The question is which of 9 crystals of the NiAs type has a lattice parameter a of 2.9916 Å, within 0.0500 Å. It is answered by calculating the lattice parameter a of the candidates one by one, with revTPSS in VASP. For all candidates, the mean atomic mass is known in advance. It is given in the table below.

| candidate | mean atomic mass (u) |
|---|---|
| InSn | 116.76 |
| AlAs | 50.95 |
| WSb | 152.80 |
| MnSb | 88.35 |
| MnBi | 131.96 |
| CrSb | 86.88 |
| BAs | 42.87 |
| NiAs | 66.81 |
| GaN | 41.87 |

From earlier results it is known that, for crystals of the NiAs type, the lattice parameter a is mostly larger when the mean atomic mass is higher. This rule, which is limited to crystals of the NiAs type, is followed here.

A value of 4.2479 Å is obtained for MnBi, the first candidate. The result lies above the target. For this reason GaN is taken next, as its mean atomic mass is lower (41.87 u). A value of 2.9730 Å is obtained. This crystal is therefore the one that was looked for, and the search is complete.